**Finding a crystal with a specified minimum direct gap among crystals of four elements**

Among 11 crystals of four elements, we seek one with a minimum direct gap of 0.907 eV within 0.200 eV. The calculations use PBE as implemented in VASP 6.6.1, one candidate at a time. The table gives the mean nearest-neighbour distance of the candidates, taken from earlier calculations.

| candidate | structure | mean nearest-neighbour distance (Å) |
|---|---|---|
| YSc2AlN4 | P2/m | 2.23 |
| K2ZrZnS4 | F-43m | 2.83 |
| NbCu3Se2S2 | Cmm2 | 2.37 |
| AlGa3InN5 | R3m | 1.96 |
| Y4ZrHfO10 | Amm2 | 2.13 |
| AlGa2InP4 | R3m | 2.40 |
| MgZrB2O6 | R-3 | 1.54 |
| CsTlAs2F12 | P-1 | 1.95 |
| Li6BrClO2 | P4/mmm | 2.12 |
| Na2MgC2O6 | R-3 | 1.56 |
| La2MgTiO6 | P2_1/c | 2.08 |

Previous results on crystals of four elements indicate that the minimum direct gap is mostly smaller where the mean nearest-neighbour distance is larger. The search relies on this trend. The first candidate is NbCu3Se2S2. Its minimum direct gap comes out as 1.905 eV. This exceeds the target. The next candidate has a larger mean nearest-neighbour distance. We choose AlGa2InP4, with 2.40 Å, which yields 0.898 eV. With this result inside the tolerance, the search identifies this crystal and stops.